### Matching a target electron affinity within films with (010) faces that contain oxygen

Question: which of the 9 films with (010) faces that contain oxygen reaches an electron affinity of 5.326 eV, within 0.200 eV? It is answered by calculating one candidate at a time with PBEsol in SIESTA 5.4.2. All structures come from an earlier relaxation with PBE, a different method. From earlier calculations, the candidates have the band gaps shown in the table.

```
candidate       crystal structure    film  band gap (eV)
In2O3(010)                   Pbcn  11.2 Å           0.16
Ta2O5(010)                   Pmmn  19.7 Å           0.87
HfSnO4(010)                  Cmmm  10.4 Å           1.02
TiSiO4(010)                  Cmmm  12.7 Å           1.06
ZrHfO4(010)                    Pc   5.3 Å           3.82
Sr2ZnWO6(010)              P2_1/c   5.7 Å           2.99
Sc2TiSiO7(010)                 Cm   4.4 Å           3.08
TaNbO5(010)                    Cm   9.6 Å           1.93
Ba2LaTaO6(010)               C2/m   6.1 Å           2.61
```

Earlier results for films with (010) faces that contain oxygen show that those with a larger band gap mostly have a smaller electron affinity. This guides the choice of the next candidate. Starting with Ba2LaTaO6(010), the result is 1.630 eV. To bring the value up, Ta2O5(010) is taken next, since its band gap is smaller (0.87 eV). The result is 4.646 eV. A straight line through the last two results puts the target at a band gap of about 0.48 eV. Of the crystals left, In2O3(010) comes nearest (0.16 eV) and gives 6.142 eV. Result: no crystal found. From the results so far and the rule that guided the search, the wanted crystal should have a band gap between 0.16 eV and 0.87 eV, yet none of the untried candidates falls in that range. The closest result was that of Ta2O5(010), with 4.646 eV.